**Selection by electron affinity from films with (001) faces**

Which of 8 films with (001) faces has an electron affinity of 1.558 eV, within 0.100 eV? Electron affinity is calculated for one candidate at a time with vdW-DF-C09 in SIESTA. Input structures: relaxed with PBE. The band gap of each candidate is known from earlier calculations:

| candidate | crystal structure | film | band gap (eV) |
|---|---|---|---|
| MgSiO3(001) | – | 7 Å, O at the surface | 3.2 |
| Mg3Si3Se2O7(001) | – | 7 Å, Se at the surface | 1.0 |
| TaNO(001) | P2_1/c | 5.2 Å | 1.7 |
| HfO2(001) | rutile | 14.6 Å | 3.5 |
| SiGeO4(001) | P2/c | 7.0 Å | 2.6 |
| NaLuO2(001) | I4_1/amd | 7.5 Å | 3.1 |
| ZrTiO4(001) | P2_1 | 10.3 Å | 2.7 |
| Mg3Si3S2O7(001) | – | 7 Å, S at the surface | 1.6 |

In earlier results for films with (001) faces, band gap and electron affinity mostly move in opposite directions: a larger band gap means a smaller electron affinity. This informs which candidate is tried. Candidate 1: NaLuO2(001), result 1.161 eV. Since the value is below the target, ZrTiO4(001) is chosen for its smaller band gap (2.7 eV). Result: 1.530 eV. This is the crystal being searched for, and the search ends.